Control of the volume per atom of Ta2Mo2CN3 (P3m1) by strain along [0001] under uniaxial stress

Calculations with r2SCAN in VASP were used to find the strain along [0001] under uniaxial stress at which Ta2Mo2CN3 (P3m1) has a volume per atom of 10.63 Å³, within 0.01 Å³. The accessible settings are restricted to -1, -0.5, 0, +0.5 and +1 %.

The starting point was 0 %, which gave 10.57 Å³. So far the result is too low. It is known that stretching a crystal usually gives it more volume. The search therefore moves to +1 %. There the value is 10.63 Å³. This lies within the tolerance of the target value. No further runs are needed.